For HfWSe2S2 (P3m1), we look for the pressure that brings the density to 7.924 g/cm³, to within 0.020 g/cm³, using PBE+D3(BJ) calculations in GPAW 26.7.0. For this, the options are 0, 0.5, 1 and 2 GPa, with nothing outside that list.

The first run, at 1 GPa, gives 8.048 g/cm³. The current value is too high. It is known that pressure raises the density, so 0.5 GPa is the sensible next setting. It gives 7.966 g/cm³. The last step went the right way but not far enough, so the next run goes further, to 0 GPa. It gives 7.877 g/cm³. Between 0 GPa and 0.5 GPa, two adjacent settings, the result passes 7.924 g/cm³, yet neither one lands within tolerance. The nearest is 0.5 GPa, giving 7.966 g/cm³. A linear estimate places the crossing near 0.26 GPa.